A search was made for the biaxial strain in the (0001) plane that brought the strain normal to the plane of CdHgTeS (R3m) to −1.6 %, within 0.2 %, using calculations with PBE in the unnamed code. Only the settings -3, -1.5, +1.5 and +3 % were accessible to the calculations.

A first calculation was carried out at −3 % and gave 2.3 %. The current value was too high, and because a crystal that is stretched in a plane usually gets thinner across it, the search turned to the side this implied. At −1.5 % the result was 1.2 %. Drawing a straight line through the two most recent results gave an estimate of about +2.3 %. At +3 %, the nearest setting available, the value was −2.2 %. The results at −1.5 % and +3 % bracketed the target. A run at +1.5 %, which lay between them, gave −1.2 %. Although the settings +1.5 % and +3 % were neighbours whose results enclosed the target of −1.6 %, neither result fell within the tolerance. The nearest value, −1.2 %, came from +1.5 %. A linear estimate between the two put the target at about +2.1 %.